Looking for the right formation energy among crystals that contain silicon

In this exercise, we search 12 crystals that contain silicon for one with a formation energy of -2.19 eV/atom, to within 0.08 eV/atom. Each candidate is calculated separately with PBEsol in Quantum ESPRESSO. We start from the mean nearest-neighbour distance of each candidate, which earlier calculations provide. The values are collected below.

```
candidate      structure  mean nearest-neighbour distance (Å)
ZnSiO3               R3c                                1.822
MgSiS3               R-3                                2.337
Zr2SiO3            P-6m2                                2.266
Cu4SiSnTe6            Cm                                2.558
TaWSi4              Cmme                                2.626
Si4GeSnO12            C2                                1.647
VRuSi       half-Heusler                                2.449
Nb3Si              Pm-3n                                2.605
Si5Sn3              P3m1                                2.469
YNiSi3              Cmmm                                2.386
Si2GeSnO8             P1                                1.684
PtSi            wurtzite                                2.318
```

Earlier results tell us something useful here: among crystals that contain silicon, the formation energy is mostly higher when the mean nearest-neighbour distance is larger. The choice of candidates follows this trend.

The first candidate is Cu4SiSnTe6, and its formation energy comes out as -0.04 eV/atom.

We need a lower result, which points to a smaller mean nearest-neighbour distance. ZnSiO3, with 1.822 Å, gives -2.16 eV/atom.

That is close enough: ZnSiO3 gives -2.16 eV/atom. The search is finished after two runs.